Calculations with LDA in Quantum ESPRESSO serve to locate the pressure at which Cr (bcc) reaches a density of 8.10 g/cm³, within 0.01 g/cm³. Runs are possible at 0, 3, 6 and 9 GPa only, so the answer has to be one of these settings.

A first run is made at 0 GPa and gives 7.95 g/cm³. With the value too low, the choice of the next setting follows from the fact that pressure raises the density. It is 3 GPa, with a result of 8.03 g/cm³. A straight line through the last two runs reaches the target at about 5.6 GPa. The nearest available setting is 6 GPa, which gives 8.10 g/cm³. Here the target of 8.10 g/cm³ is met within the tolerance, after three runs in total.